Target: a maximum zone-centre phonon frequency without LO shift of 348.9 cm⁻¹, within 30.0 cm⁻¹. Candidates: 9 crystals of space group Fm-3m. Method: PET-OMAD-S in UPET 0.3.1, one candidate per run. Values of mean nearest-neighbour distance for each candidate, from earlier calculations, are listed below.

| candidate | mean nearest-neighbour distance (Å) |
|---|---|
| Rb2TeCl6 | 2.78 |
| Cs3LuBr6 | 3.09 |
| K2TeCl6 | 2.77 |
| Sr2RuH6 | 1.92 |
| AgW2O6 | 2.01 |
| ScF3 | 2.28 |
| Cs2TeCl6 | 2.81 |
| Ba2YNbO6 | 2.21 |
| AuPt7 | 2.78 |

The selection uses a trend from earlier results for crystals of space group Fm-3m: where the mean nearest-neighbour distance is larger, the maximum zone-centre phonon frequency without LO shift is mostly lower. AuPt7 is calculated first and gives 198.3 cm⁻¹. Too low. Moving to a smaller mean nearest-neighbour distance, the next run is K2TeCl6 (mean nearest-neighbour distance 2.77 Å), with a result of 291.9 cm⁻¹. Since the value is below the target, ScF3 is chosen next for its smaller mean nearest-neighbour distance of 2.28 Å. It yields 450.5 cm⁻¹. The search ends without a match. Based on the results so far and the selection rule, the wanted crystal should have a mean nearest-neighbour distance between 2.28 Å and 2.77 Å, but none of the remaining candidates falls in that range. The closest result was that of K2TeCl6, at 291.9 cm⁻¹.